### Setting the mean nearest-neighbour distance of GaInTe2 (I222) through adjustment of the biaxial strain in the (001) plane

This section determines, by PBE calculations in GPAW 26.7.0, the biaxial strain in the (001) plane that brings the mean nearest-neighbour distance of GaInTe2 (I222) to 2.91 Å with a tolerance of 0.01 Å. The available runs are restricted to -4.5, -3, -1.5 and 0 %.

The first run, at −3 %, gives 2.87 Å. The value so far is too low. Since stretching a crystal usually moves its atoms apart, the next setting lies on the side this indicates, and 0 % gives 2.91 Å. With this the target of 2.91 Å is met to within tolerance, and no further runs are needed.